# Surface energy of AlCoCu (I4mm) as a function of thickness of a film with (110) faces

For AlCoCu (I4mm), which thickness of a film with (110) faces gives a surface energy of 1.743 J/m²? Within 0.002 J/m² is close enough. Calculations with PET-OMat-S in UPET 0.3.1 will tell. We can only run the calculations at 4, 6, 8 and 10 Å.

At 10 Å, the starting point, the value is 1.748 J/m².
The first setting was the outermost one available. Its value was too high. So the remaining choices all lie on one side. We try 8 Å next and obtain 1.744 J/m².
This meets the target of 1.743 J/m². We stop here.